Finding the biaxial strain in the (001) plane that gives ZrHfTi2O8 (Pmmm) the wanted effective hole mass

At which biaxial strain in the (001) plane does the effective hole mass of ZrHfTi2O8 (Pmmm) reach 2.318 mₑ, within 0.008 mₑ? We answer this with calculations using r2SCAN in the unnamed plane-wave code. Only the settings -2, -1, 0, +1 and +2 % can be used for the runs, so we have to pick from this list.

We start at 0 % and get 2.295 mₑ. Too low. To see which way the value moves, we need a second run, this time at +1 %. It gives 2.267 mₑ. The linear estimate from the last two runs is about -0.8 %. The closest setting we can use is -1 %, which gives 2.335 mₑ. The settings -1 % and 0 % are neighbours, and the target of 2.318 mₑ lies between their results, but neither result is within the tolerance. The closest is -1 %, with 2.335 mₑ. A straight line between the two results reaches the target at about -0.6 %.